The task is to find which of 12 sulfur-doped crystals has a change in volume per atom of 7.726 %, within 0.200 %. The change in volume per atom is calculated with PBE in Quantum ESPRESSO, one candidate at a time.

We begin from the distance to the site's neighbours of the candidates, available from earlier calculations and listed below.

\begin{tabular}{lrrr}
\hline
candidate & crystal structure & defect & mean distance to neighbours (Å) \\
\hline
Ge3N4 & P6\_3/m & S-doped, cell of 28 atoms & 2.27 \\
Ta2NbN3 & P-6m2 & S-doped, cell of 24 atoms & 2.35 \\
LiHF2 & R-3m & S-doped, cell of 32 atoms & 1.45 \\
GaN & wurtzite & S-doped, cell of 36 atoms & 2.30 \\
AlIn5P6 & Pm & S-doped, cell of 24 atoms & 2.66 \\
Zr4C3N & R-3m & S-doped, cell of 32 atoms & 2.51 \\
MoN & P6\_3mc & S-doped, cell of 32 atoms & 2.37 \\
TaW2N3 & P-6m2 & S-doped, cell of 24 atoms & 2.36 \\
ScAl2In3N6 & P3m1 & S-doped, cell of 48 atoms & 2.42 \\
GaB2P3 & I-4m2 & S-doped, cell of 30 atoms & 2.06 \\
NaBr & rock salt & S-doped, cell of 32 atoms & 2.96 \\
BaCa2AsP & P4mm & S-doped, cell of 30 atoms & 2.85 \\
\hline
\end{tabular}

Within sulfur-doped crystals, earlier results show a larger distance to the site's neighbours mostly paired with a smaller change in volume per atom, and this is what guides the choice here.

We begin with S-doped TaW2N3 and obtain 3.664 %. Since the value is too low, the next candidate is S-doped LiHF2, with a smaller distance to the site's neighbours of 1.45 Å. Its result is 7.857 %. This crystal satisfies the search, which ends here after two runs.